The aim is to find the pressure at which Al2In4As3N3 (P3m1) has a volume per atom of 18.4 Å³, within 0.1 Å³. Each run is a PET-MAD-S 1.6 calculation in UPET. Only the settings 0, 1.5, 3 and 6 GPa are available for runs.

Run 1, at 3 GPa: 19.0 Å³.

The result so far is too high, and pressure lowers the volume per atom. This points to 6 GPa. Result: 18.4 Å³. This is within the tolerance, and the search ends after two runs.